Pressure and the shortest interatomic distance of AlCo (CsCl type)

We search for the pressure that brings the shortest interatomic distance of AlCo (CsCl type) to 2.446 Å within 0.002 Å, using PBEsol in the unnamed plane-wave code. The setup permits calculations at -2, -1, 0, 1.8, 4.2, 9, 18, 30, 45 and 60 GPa and at no other settings.

The first run, at 4.2 GPa, gives 2.428 Å. The current result is too low, and pressure usually brings the atoms closer together. The search therefore tries 1.8 GPa next and obtains 2.437 Å.

A straight line through the last two runs reaches the target at about -0.6 GPa. The nearest available setting is -1 GPa, which gives 2.449 Å. From the last two runs, a linear estimate gives about -0.3 GPa. The closest setting is 0 GPa, and it gives 2.445 Å. That result meets the tolerance, and the search ends after four runs.